### Finding the biaxial strain in the (100) plane that gives SiSe2 (Ibam) a desired minimum direct gap

The aim here is to find the biaxial strain in the (100) plane at which SiSe2 (Ibam) has a minimum direct gap of 1.589 eV to within 0.010 eV. We address this with LDA in CP2K. Runs are available at -1.5, -0.75, 0, +0.75 and +1.5 % and at no other settings.

The first run, at -0.75 %, gives 1.444 eV. Since the result is too low and one run alone does not show the direction, a second run followed at 0 %. It yields 1.495 eV.

The linear estimate based on the last two runs is about +1.38 %. Running at +1.5 %, the nearest setting on offer, gives 1.593 eV. This is within the tolerance of the target value, so the search ends here after three runs.

The following table brings together each of these runs in the order they were made.

| strain (%) | minimum direct gap (eV) |
|---|---|
| -0.75 | 1.444 |
| 0 | 1.495 |
| 1.5 | 1.593 |